**Finding the strain along [100] under uniaxial stress at which ZrTiCN (P4/mmm) reaches a target density**

Using PBEsol in SIESTA, we searched for the strain along [100] under uniaxial stress at which the density of ZrTiCN (P4/mmm) equalled 6.05 g/cm³ within 0.01 g/cm³. The available settings were -1.5, 0, +1.5 and +3 %, and no calculations were made between or beyond them.

The search started with a run at +3 %, which gave 6.03 g/cm³. At this stage the value was too low. It is known that stretching a crystal usually lowers its density. The search therefore continued with +1.5 %, and the result was 6.08 g/cm³. The settings +1.5 % and +3 % were neighbours, and the target of 6.05 g/cm³ lay between their results. Neither result fell within the tolerance, so the search ended without a match. The closer of the two was +3 %, with 6.03 g/cm³. A straight line between the two results reached the target at about +2.4 %.